The question is which of 14 crystals of space group Pm has an estimated Vickers hardness of 10.29 GPa, within 0.20 GPa. I calculated candidates one at a time using r2SCAN in the unnamed plane-wave code. For each candidate, the volume per atom from earlier calculations is as follows.

| candidate | volume per atom (Å³) |
|---|---|
| Al3GaP4 | 20.5 |
| AlGaIn2P4 | 22.9 |
| Ga4SbAsP2 | 22.9 |
| AlIn3N4 | 14.2 |
| Al4SbAsP2 | 23.2 |
| GaIn3P4 | 24.3 |
| Si3GeSn2N8 | 12.6 |
| Al2GaInP4 | 21.7 |
| In4As3P | 27.8 |
| Si7Ge | 20.4 |
| GaIn3As2P2 | 25.6 |
| In2AsP | 27.1 |
| GaInAsP | 24.1 |
| Si7Sn | 21.7 |

The choice follows a trend seen earlier among crystals of space group Pm, where a larger volume per atom mostly goes with a lower estimated Vickers hardness.

First candidate: Al3GaP4, with 7.79 GPa. Since the result is below the target, I picked Si3GeSn2N8, with a smaller volume per atom of 12.6 Å³. Its result is 10.68 GPa. The linear estimate from the last two points gives a volume per atom of about 13.7 Å³. Of the remaining crystals, AlIn3N4 comes closest at 14.2 Å³, with 10.35 GPa. This crystal fits the target within the tolerance, and I stopped the search after three runs.